**Target band gap of CdZnS2 (P3m1) and the corresponding strain along [1-100] under uniaxial stress**

A band gap of 2.378 eV, within 0.006 eV, was sought for CdZnS2 (P3m1) by varying the strain along [1-100] under uniaxial stress. All runs were performed with HSE06@PBE in GPAW 26.7.0. Before the present calculations, all structures had been relaxed using PBEsol. Calculations can be performed only at the following settings: -3.6, -2.4, -1.2 and 0 %.

Initially, a value of 2.338 eV was obtained at -3.6 %. With the first run placed at the end of the range and its value found to be too low, the settings on one side were excluded. The calculation at -1.2 % followed and gave 2.416 eV. A straight line through the last two runs reaches the target at about -2.4 %. The nearest available setting, -2.4 %, gave 2.377 eV. With this, the target was reached to within the tolerance after three runs in total.